This search goes through 13 crystals that contain niobium looking for a density of states near the Fermi level of 0.552 states/eV per atom within 0.030 states/eV per atom. The density of states near the Fermi level of each candidate comes from a separate PBE calculation in VASP.

For reference, the candidates and their mean nearest-neighbour distances from earlier calculations are:

| candidate | mean nearest-neighbour distance (Å) |
|---|---|
| Ca2NbRuO6 (I4/m) | 2.0854 |
| NbWO5 (Amm2) | 1.9278 |
| NbMo2CN2 (P3m1) | 2.1864 |
| NbCrSi (P-62m) | 2.4804 |
| BaZrNbPbO6 (P4mm) | 2.2277 |
| Ta3Nb3Si4 (Amm2) | 2.5478 |
| ZrTiNb2Si4 (Pmm2) | 2.6337 |
| Ta2NbC3 (P-6) | 2.1696 |
| Nb5CN4 (R-3m) | 2.2006 |
| Nb2WCN2 (Amm2) | 2.2100 |
| TaNbMnMo3 (R3m) | 2.7300 |
| TaNb3N4 (Cmmm) | 2.1979 |
| Cs3NbAl2B3 (P-62m) | 2.7214 |

The search draws on a trend seen in earlier results for crystals that contain niobium: a larger mean nearest-neighbour distance mostly comes with a higher density of states near the Fermi level.

1. To begin, we calculate Cs3NbAl2B3 and obtain 1.025 states/eV per atom.
2. The result is above the target. Next is BaZrNbPbO6, whose mean nearest-neighbour distance is smaller at 2.2277 Å, and it comes out at 0.281 states/eV per atom.
3. Drawing a straight line through the two latest results, we expect the target near a mean nearest-neighbour distance of 2.4075 Å. The closest remaining candidate is NbCrSi (2.4804 Å), which gives 0.552 states/eV per atom.

This crystal meets the target within the tolerance. The search took three runs in total.